## Finding the right biaxial strain in the (0001) plane for a chosen in-plane stress in InAs (wurtzite)

At which biaxial strain in the (0001) plane does the in-plane stress of InAs (wurtzite) reach −2.62 GPa, within 0.20 GPa? Calculations with PBEsol in VASP can answer this. Runs were possible at a fixed set of settings only. These were -2, -1, +1 and +2 %.

At −1 %, the calculation gives −1.21 GPa. It is known that more stretching needs more tensile stress. With the value too high, the search turns to −2 %. The result there is −2.49 GPa. The result at −2 %, −2.49 GPa, is within range of −2.62 GPa. So −2 % is the answer, after two runs.